In this example we search 12 crystals that contain oxygen for a band gap of 2.1 eV, allowing 0.1 eV, and we calculate the band gap of one candidate at a time with PBE in VASP. Before starting, we list the formation energy of each candidate, which is known from earlier calculations.

| candidate | structure | formation energy (eV/atom) |
|---|---|---|
| VZn4AlO8 | P2/m | −1.83 |
| TaAgO3 | Cmcm | −1.93 |
| Sr2ScRuO6 | R-3 | −2.50 |
| ScInO3 | cubic perovskite | −1.78 |
| TiIr2RuO8 | Cmm2 | −1.39 |
| TaSbO5 | Cc | −2.07 |
| KNaNbSbO6 | Pmmm | −2.04 |
| MgGaInO4 | Imma | −1.98 |
| GeTeO4 | Cmmm | −1.10 |
| Sc2TaNbN4O2 | Amm2 | −1.87 |
| LiMnC2O6 | R32 | −1.52 |
| HfTiGe2O8 | Cm | −2.42 |

Since earlier results for crystals that contain oxygen mostly pair a higher formation energy with a smaller band gap, we can use the formation energy to steer the search among these candidates.

Beginning with TaAgO3, we find a band gap of 1.7 eV. Since the value is too low, the search turns to a lower formation energy, choosing KNaNbSbO6 (−2.04 eV/atom). It gives 1.4 eV. Against the rule of thumb, the result for KNaNbSbO6 moved away from the target, so the formation energy alone does not settle the matter. We proceed with the next step. To raise the result, a candidate with a lower formation energy is selected: HfTiGe2O8 (−2.42 eV/atom), giving 2.8 eV. If we draw a straight line through the last two results, the target falls at a formation energy of roughly −2.23 eV/atom. The closest remaining candidate is TaSbO5, at −2.07 eV/atom, which yields 2.0 eV. That falls within the tolerance, so the search ends here with this crystal after four runs.